Which share of Sc replaced by In gives Sc5AlN6 (P2/m) the desired density

For Sc5AlN6 (P2/m), we search for the share of Sc replaced by In that gives a density of 8.0 g/cm³ within 0.2 g/cm³. The runs use PBEsol in VASP 6.6.1. Calculations are available only at 0, 40, 60, 80 and 100 %.

A first run at 0 % yields 4.3 g/cm³. The search began at an end of the available settings. That result falls short of the target. The next candidate is 40 %, on the only side left. It yields 5.9 g/cm³.

Drawing a straight line through the last two results points to about 92 %. At the nearest setting, 100 %, the result is 8.0 g/cm³. This is within the tolerance of the target, so the search stops.

Below, the runs appear in the order in which they were carried out.

| share replaced (%) | density (g/cm³) |
|---|---|
| 0 | 4.3 |
| 40 | 5.9 |
| 100 | 8.0 |